Search for the thickness of a film with (010) faces at which AlGa2N3 (Imm2) reaches a target ionisation energy

It is to be determined at which thickness of a film with (010) faces the ionisation energy of AlGa2N3 (Imm2) reaches 5.359 eV, within 0.020 eV. This is answered by calculations with PBE in Quantum ESPRESSO. Calculations can be performed only at 4.8, 9.5, 14.3 and 19.1 Å.

A first calculation at 19.1 Å yields 5.857 eV. The first run was made at the extreme setting of the range, and the value obtained there was too high. Only settings on one side remain, so 14.3 Å is run next. It gives 5.852 eV. The last step went in the right direction but not far enough, so the next run is made further on, at 9.5 Å. It gives 5.849 eV. Since the last change brought the value closer but not yet to the target, a run at 4.8 Å, beyond the previous setting, is carried out and yields 5.358 eV. Since 5.358 eV, obtained at 4.8 Å, is within the accepted tolerance, 4.8 Å is taken as the result of the search.